**KNbO3 (R3m): biaxial strain in the (0001) plane required for a given band gap**

The biaxial strain in the (0001) plane at which the band gap of KNbO3 (R3m) equals 3.424 eV, to within 0.010 eV, is found by calculations in PySCF with HSE06. The structures used here are those relaxed with r2SCAN. The calculations are restricted to the settings -2, -1, 0, +1 and +2 %.

First run: 0 %, result 3.534 eV.

Too high, direction unknown. Second run at +2 %: 3.713 eV.

The linear estimate from the last two runs is about −1.2 %. The next run is at the nearest setting, −1 %, and gives 3.451 eV.

Since the last step fell short, −2 % is tried next. The result is 3.381 eV.

Result: no setting is within the tolerance. The target 3.424 eV is bracketed by the neighbours −2 % and −1 %, but both miss it. Closest: −1 %, with 3.451 eV. Linear estimate for the target: about −1.4 %.